Among 12 crystals of three elements, a crystal with a band gap of 2.82 eV is sought, with a tolerance of 0.30 eV. Each candidate is calculated in turn, using PBE in Quantum ESPRESSO 7.5. The structures were not relaxed at the level used here. They were relaxed beforehand with LDA. For all candidates, the mean atomic mass is known in advance. It is listed in the following table.

| candidate | mean atomic mass (u) |
|---|---|
| Al3InN4 (Pm-3m) | 31 |
| Ge2Pb5C3 (R3m) | 122 |
| ScInN2 (P4/mmm) | 47 |
| CaZnO2 (P3m1) | 34 |
| InCuO (Cmme) | 65 |
| Ti2TaAg3 (P4/mmm) | 100 |
| Li5AuCl6 (C2/m) | 37 |
| NaYF4 (R-3m) | 31 |
| TiNbN2 (C2/m) | 42 |
| CsHF2 (I4/mcm) | 43 |
| TaNbO5 (Pmc2_1) | 51 |
| ZnCd3S4 (P3m1) | 66 |

For crystals of three elements, earlier results link mean atomic mass and band gap. Those with a higher mean atomic mass mostly have a smaller band gap. This relation guides the choice.

The first candidate is NaYF4. Its band gap comes out as 7.18 eV.

Since the result is too high, ZnCd3S4 is chosen next for its higher mean atomic mass of 66 u. It yields 1.37 eV.

A straight line through the last two points indicates a mean atomic mass of about 57 u, and TaNbO5, whose mean atomic mass of 51 u is the nearest among the rest, returns 2.84 eV.

This value is within the tolerance. The search thus ends after three runs with this crystal.